Which biaxial strain in the (001) plane gives Zn6WO8 (Fm-3m) the wanted volume per atom

For Zn6WO8 (Fm-3m), the biaxial strain in the (001) plane is varied until the volume per atom comes within 0.01 Å³ of 10.84 Å³. All runs use r2SCAN in the unnamed code. Runs are available only at -3, -2, -1 and 0 %.

First run: 10.77 Å³ at -1 %.

A value that is too low calls for a change of setting. It is known that stretching a crystal usually gives it more volume. This points to 0 %. With 0 %, the value is 10.84 Å³. The result meets the target within the tolerance. No further runs are needed.